Finding the share of Nb replaced by Ta at which Nb3B2 (P4/mbm) has the desired density

The aim is to find the share of Nb replaced by Ta at which the density of Nb3B2 (P4/mbm) comes to 14.7 g/cm³, within 0.3 g/cm³. Calculations with PET-OMat-S in UPET are used for this. Runs can be carried out at the following settings only: 0, 33.3, 66.7, 83.3 and 100 %.

A first run is made at 83.3 %. It gives 13.6 g/cm³.

Too low. With one run only, the direction is unclear, and a second run at 100 % is made. It yields 14.7 g/cm³.

This value meets the tolerance, and no further runs are needed.